### The formation energy of crystals that contain arsenic: a targeted search

Calculations with SevenNet-0 in SevenNet 0.13.0 are used to identify which of 9 crystals that contain arsenic has a formation energy of -0.1525 eV/atom, within 0.0100 eV/atom. The candidates are treated one at a time. Earlier calculations provide the volume per atom for each candidate, as given in the following table.

| candidate | volume per atom (Å³) |
|---|---|
| YCuAs2 (P4/nmm) | 19.0 |
| LaMnCrIr2As12 (P-1) | 18.6 |
| CoNiAsP (P3m1) | 13.0 |
| Ga7As6P (R3m) | 23.3 |
| Al3GaAsP3 (Cm) | 21.5 |
| Ga3In3As5P (P1) | 26.0 |
| In3TlAs4 (P3m1) | 30.4 |
| AlGa5As5P (P3m1) | 23.2 |
| Mg6As3P (R-3m) | 23.6 |

The choice is guided by earlier results for crystals that contain arsenic, in which those with a larger volume per atom mostly also have a higher formation energy.

The first candidate is CoNiAsP, whose formation energy comes out as -0.4196 eV/atom.

The result lies below the target. Moving to a larger volume per atom, the next candidate is YCuAs2, at 19.0 Å³, and it gives -0.8266 eV/atom.

For YCuAs2, the result deviates further from the target, which the rule of thumb does not predict. Factors other than the volume per atom evidently contribute, and the search continues. As the value falls short of the target, the next candidate is chosen with a larger volume per atom. This is In3TlAs4 (30.4 Å³), which yields -0.1497 eV/atom.

This crystal is therefore the one sought, and the search ends.